## Finding the biaxial strain in the (010) plane that gives NiPtSiGe (P4mm) a chosen volume per atom

The target is a volume per atom of 14.236 Å³ for NiPtSiGe (P4mm), within 0.020 Å³, and the variable to adjust is the biaxial strain in the (010) plane. Each run was a calculation with PBE in VASP. In practice, runs were possible at the following settings and no others: 0, +1.5, +3 and +4.5 %.

The first run, at 0 %, gives 14.195 Å³.

It is known that stretching a crystal usually gives it more volume. As the result up to this point was too low, this pointed towards +1.5 %, which gave 14.285 Å³.

The search found no setting within the tolerance. The results for 0 % and +1.5 %, which are neighbours, lie on either side of the target of 14.236 Å³. Of these, 0 % is closer, with 14.195 Å³. By linear interpolation, the target would be reached at about +0.7 %.